## Picking one of the films that contain sulfur by its electron affinity

Which of these 10 films that contain sulfur has an electron affinity of 5.37 eV, within 0.07 eV? To find out, I calculate the electron affinity for one candidate at a time with WC in Quantum ESPRESSO. The crystal structures were relaxed beforehand with a different method, r2SCAN. We already have the band gap of each candidate from earlier calculations. I have listed them here:

\begin{tabular}{lrrr}
\hline
candidate & crystal structure & film & band gap (eV) \\
\hline
SnPb4TeS4(11-20) & R3m & 4.2 Å & 1.35 \\
CdS(10-10) & NiAs type & 13.2 Å & 0.52 \\
Pb2SeS(100) & Pmn2\_1 & 8.6 Å & 1.11 \\
CdPb2S3(100) & Immm & 8.0 Å & 1.28 \\
GaInS3(110) & C2/m & 11.0 Å & 0.20 \\
Cd2HgS3(11-20) & P3m1 & 8.3 Å & 1.23 \\
PtS(101) & P4\_2/mmc & 12.1 Å & 0.42 \\
ZnS(10-10) & P6\_3mc & 10.9 Å & 0.94 \\
MgCdS2(11-20) & P3m1 & 8.2 Å & 2.43 \\
Cd2HgTe2S(010) & Imm2 & 8.9 Å & 0.87 \\
\hline
\end{tabular}

What helps here is that, for films that contain sulfur, earlier results show a larger band gap mostly going with a smaller electron affinity. I picked candidates on that basis.

Starting with PtS(101), the result was 5.01 eV. The value is too low, so the next choice was GaInS3(110), whose band gap is smaller at 0.20 eV. It came out at 5.33 eV. That matches the target of 5.37 eV within the tolerance, so this is the crystal I was looking for. It took two runs to find it.